Searching among crystals that contain lead for a target bulk modulus

Among 11 crystals that contain lead, we search for one with a bulk modulus of 28.8 GPa within 6.0 GPa, calculating each candidate separately with MACE-MPA-0 in MACE.

The mean nearest-neighbour distance of each candidate is known from earlier calculations and is listed in the table below.

```
candidate      structure  mean nearest-neighbour distance (Å)
Sr2RuPbO6         P4/mmm                               2.1892
V3PbO8              Cmmm                               1.9381
CsRbPb2Br6        Pmn2_1                               3.1433
Ba4NbRuPb2O12     I4/mmm                               2.2369
Sc2HfPbO6         Pmn2_1                               2.1268
Ba2PbBiO6           C2/m                               2.3154
CaAl2PbO6         P4/mmm                               2.0591
Li2MgPb         P6_3/mmc                               2.8536
Nb3SnPb2O9        P4/mmm                               2.2072
Rb6PbO5             I4mm                               2.5358
Sn9Pb3O16           C222                               2.1673
```

Earlier results for crystals that contain lead show that those with a larger mean nearest-neighbour distance mostly have a lower bulk modulus. This was used to guide the choice of the next candidate.

1. The first candidate is Nb3SnPb2O9, and its bulk modulus comes out as 185.3 GPa.
2. This is too high, so a crystal with a larger mean nearest-neighbour distance is next: CsRbPb2Br6, whose mean nearest-neighbour distance is 3.1433 Å. It gives 11.5 GPa.
3. The value lies below the target. The next candidate, Li2MgPb, has a smaller mean nearest-neighbour distance of 2.8536 Å and gives 28.8 GPa.

The search stopped here, since this crystal gives the required value within the tolerance.